# How to search crystals of space group P2_1/m for a target formation energy

Our goal is a crystal with a formation energy of -0.7503 eV/atom, within 0.0600 eV/atom, chosen from 13 crystals of space group P2_1/m. The calculations use PBEsol in the unnamed code, and we run them for one candidate at a time. The following table gives one value per candidate: its mean nearest-neighbour distance, as found in earlier calculations.

```
candidate  mean nearest-neighbour distance (Å)
NiPt3Si4                                 2.363
ZnPbO2                                   2.027
GeSn2P4                                  2.419
CdBiBrO2                                 2.278
In6S7                                    2.600
BaSO3                                    1.787
Ti2BC                                    2.004
AlAu                                     2.602
MgSnO2                                   2.036
Pd2SiGe                                  2.451
Sc2InN3                                  2.223
ZrTiSi2                                  2.529
PtIrSi2                                  2.405
```

Earlier calculations on crystals of space group P2_1/m show a trend that guides our choice: crystals of this kind with a larger mean nearest-neighbour distance mostly have a higher formation energy.

The first candidate is BaSO3. Its formation energy comes out as -2.2809 eV/atom. Since the value is too low, a crystal with a larger mean nearest-neighbour distance is chosen next. This is PtIrSi2, with 2.405 Å, and it gives -0.7893 eV/atom. This matches the target of -0.7503 eV/atom, so this crystal is the one we were looking for. The search took two runs.